The biaxial strain in the (0001) plane required for a chosen mean nearest-neighbour distance in Si2Ge (P-3m1)

In this exercise, the biaxial strain in the (0001) plane is varied until the mean nearest-neighbour distance of Si2Ge (P-3m1) equals 2.3721 Å within 0.0020 Å. The values are calculated with Tersoff using LAMMPS. The search is restricted to the settings at which runs can be performed, namely -2, -1, 0, +1 and +2 %.

A first calculation at +2 % gives a value of 2.3801 Å.

Because stretching a crystal usually moves its atoms apart, a result that is too high tells us on which side of the current setting to look. The next run uses +1 % and yields 2.3727 Å.

This value is close enough to 2.3721 Å, and the search is complete after two runs.